We require the biaxial strain in the (11-20) plane that brings the strain normal to the plane of LiNbO3 (R3c) to −1.0 % (tolerance 0.2 %). Runs were made with SIESTA at the PBEsol level. The settings that can be calculated are -3, -1.5, +1.5 and +3 %. Values in between cannot be run.

The first run, at +3 %, gives −1.8 %. Because a crystal that is stretched in a plane usually gets thinner across it, a value that is too low points towards −1.5 %. That setting is run next and yields 1.0 %.

A straight line through the last two runs reaches the target at about +1.7 %. The nearest available setting is +1.5 %, which gives −0.9 %. The value falls within tolerance, which concludes the search after three runs.